### Finding the strain along [001] under uniaxial stress that gives InP (zinc blende) a chosen minimum direct gap

At which strain along [001] under uniaxial stress does the minimum direct gap of InP (zinc blende) come to 1.467 eV, within 0.004 eV? I answered this with calculations using GLLB-SC in GPAW. All calculations used structures that had previously been relaxed with PBEsol. Only -2.25, -1.5, -0.75 and 0 % can be used as settings.

The first run, at -0.75 %, gives 1.436 eV. Because the result is too low and a single point gives no direction, the next run was at -1.5 %. It yields 1.407 eV. A straight line through the last two runs reaches the target at about +0.05 %. The nearest available setting is 0 %, which gives 1.465 eV. That is close enough to the target of 1.467 eV, and no further runs were needed.